Exercise: which of 10 films with (110) faces that contain gold has a maximum atomic spin moment of 3.60 μB, within 0.10 μB? The maximum atomic spin moment is calculated with PBEsol in VASP, one candidate at a time.

We already know the density of states near the Fermi level of every candidate from earlier calculations. The values are as follows.

<table>
<tr><th>candidate</th><th>crystal structure</th><th>film</th><th>DOS within 0.2 eV of the Fermi level (states/eV per atom)</th></tr>
<tr><td>MnZn2Au(110)</td><td>P4/mmm</td><td>3.9 Å</td><td>0.7</td></tr>
<tr><td>TiCu2Au(110)</td><td>P4/mmm</td><td>4.5 Å</td><td>1.0</td></tr>
<tr><td>Ni6AuPd(110)</td><td>–</td><td>8 Å, Au at the surface</td><td>1.7</td></tr>
<tr><td>VAu4(110)</td><td>I4/m</td><td>9.1 Å</td><td>0.9</td></tr>
<tr><td>Mn2AlAu(110)</td><td>Pmmm</td><td>9.0 Å</td><td>0.8</td></tr>
<tr><td>Ni4AuPt(110)</td><td>–</td><td>8 Å, Au at the surface</td><td>1.6</td></tr>
<tr><td>Fe2CoAu(110)</td><td>Pmmm</td><td>6.4 Å</td><td>1.2</td></tr>
<tr><td>BaMnAu2(110)</td><td>P4/mmm</td><td>7.3 Å</td><td>0.6</td></tr>
<tr><td>Ti3Au2Pt(110)</td><td>–</td><td>7 Å, Pt at the surface</td><td>1.2</td></tr>
<tr><td>NiAu2(110)</td><td>–</td><td>9 Å, Ni at the surface</td><td>1.2</td></tr>
</table>

To choose, we look at earlier results for films with (110) faces that contain gold. There, a smaller maximum atomic spin moment mostly goes with a higher density of states near the Fermi level. The first candidate is Mn2AlAu(110). Its maximum atomic spin moment comes out as 3.45 μB. The value is below the target. The next candidate should have a lower density of states near the Fermi level. We take MnZn2Au(110), whose density of states near the Fermi level is 0.7 states/eV per atom. The result is 3.64 μB. This crystal meets the target of 3.60 μB. We stop after two runs.